Among 9 crystals of space group Pm-3m, we look for one that reaches a bulk modulus of 100 GPa, within 2 GPa, calculating each candidate with MACE-MPA-0+D3(BJ) in MACE 0.3.16.

Earlier calculations give the volume per atom of each candidate, as the following table lists.

```
candidate  volume per atom (Å³)
K8SeO3                    25.43
Ba4TeSe3                  37.65
CaSn3Se3S                 25.89
Ca3GeO                    21.06
Sr3ZnO4                   15.62
CaSn3Se4                  26.44
Ca3SiO                    20.87
CaSn3S4                   23.98
Ca3ZnO4                   12.81
```

The choice follows a trend from earlier results for crystals of space group Pm-3m: those with a larger volume per atom mostly have a lower bulk modulus. A first calculation for CaSn3S4 yields 62 GPa. A smaller volume per atom should raise the value, so we try Sr3ZnO4 (15.62 Å³) and find 99 GPa. That matches the target of 100 GPa, and the search stops after two runs.